Using MACE with MACE-MPA-0, we search for the biaxial strain in the (001) plane at which the volume per atom of Sn4PbTe4Se (I4/mmm) equals 33.4 Å³ within 0.1 Å³. Calculations can only be run at the following settings: -1, 0, +1 and +2 %.

Starting at 0 %, we obtain 32.2 Å³. Our value is too low. It is known that stretching a crystal usually gives it more volume, so the search continues with +1 %. This gives 32.8 Å³.

A linear estimate from the last two runs puts the target at about +2.0 %. The nearest setting we can use is +2 %, giving 33.4 Å³. That is within the tolerance, so the search finishes after three runs.